Calculations with rVV10 (unnamed code) were used to establish which share of S replaced by Te brings the lattice parameter b of InBiS3 (R3m) to 3.991 Å, with a tolerance of 0.020 Å. Only the settings 0, 33.3, 50, 83.3 and 100 % were accessible in the calculations.

The search begins at 100 %, where the result is 4.451 Å. The first run was made at one end of the available range, and its result was too high. Only settings on one side of it therefore remain, and the next run uses 50 %, which gives 4.163 Å. The linear estimate based on the last two runs is about 20 %. Running at the nearest available setting, 33.3 %, yields 4.059 Å. Since the previous step helped but fell short, 0 % is tried next and gives 3.981 Å. That is close enough to 3.991 Å, and the search concludes after four runs.